# A worked search: shear modulus across crystals that contain carbon

In this example we search 15 crystals that contain carbon for one with a shear modulus of 72.4 GPa, within 5.0 GPa. Each candidate's shear modulus is calculated in turn with SevenNet-0 in SevenNet. Earlier calculations provide the following values of the mean nearest-neighbour distance for the candidates.

```
candidate           mean nearest-neighbour distance (Å)
Ti3VC4 (Pm-3m)                                    2.147
Li2SeC2SN2 (P1)                                   1.511
Zr4Hf2B5C (P3m1)                                  2.407
ZrSi5C6 (P3m1)                                    1.907
TiCrC2 (R-3m)                                     2.072
Mn6InSnC2 (P4/mmm)                                2.120
TaNb2C3 (P-3m1)                                   2.236
HfTa5C6 (C2/m)                                    2.241
HfWC (P3m1)                                       2.196
AlCo3C (Pm-3m)                                    2.015
TiWC2 (P4/mmm)                                    2.121
MoC (WC type)                                     2.205
Ta5NbC6 (P-6)                                     2.135
Rb2PtC2 (P-3m1)                                   2.178
Hf6TaNbC8 (C2/m)                                  2.290
```

For crystals that contain carbon, earlier results suggest that the shear modulus is mostly higher where the mean nearest-neighbour distance is larger. This is our guide in choosing the next candidate.

We start with HfTa5C6, whose shear modulus comes out as 128.6 GPa.

We are above the target, so we go to AlCo3C, whose mean nearest-neighbour distance is smaller at 2.015 Å. This gives 80.9 GPa.

Fitting a straight line to the last two results, we expect the target near a mean nearest-neighbour distance of 1.975 Å. We try ZrSi5C6, the nearest remaining candidate at 1.907 Å, and get 72.1 GPa.

This is close enough, so this crystal is our answer after three runs.